# YSc4N5 (R-3m): adjusting strain along [0001] under uniaxial stress to reach a target transverse strain

We look for the strain along [0001] under uniaxial stress that brings the transverse strain of YSc4N5 (R-3m) to 0.209 %, within 0.020 %, calculating each setting with PBEsol in VASP 6.6.1. Only the settings -1, -0.5, +0.5 and +1 % are available, so the search is limited to these values.

At +1 %, the first result is -0.187 %.

The value so far is too low. Since a crystal that is stretched in one direction usually shrinks across it, we move to -0.5 %, which gives 0.099 %.

A straight line through the last two runs reaches the target at about -1.08 %. The nearest available setting is -1 %, which gives 0.201 %.

The run at -1 % gives 0.201 %, which meets the target of 0.209 %. The search ends here after three runs.

For reference, here are all the runs from this search, in the order they were carried out:

| strain (%) | transverse strain (%) |
|---|---|
| 1 | -0.187 |
| -0.5 | 0.099 |
| -1 | 0.201 |